We want to find the biaxial strain in the (0001) plane at which ZnS (P6_3mc) has a mean nearest-neighbour distance of 2.3246 Å, to within 0.0010 Å, using PET-MAD-S 1.6 calculations in UPET. Calculations are available only at the following settings: -1.6, -0.8, 0, +0.8 and +1.6 %.

A first calculation at -1.6 % yields 2.3144 Å. With the result too low, we can rely on a simple physical fact: stretching a crystal usually moves its atoms apart. The setting that this suggests next is -0.8 %, and it gives 2.3240 Å. That is close enough to the target of 2.3246 Å, and the search stops.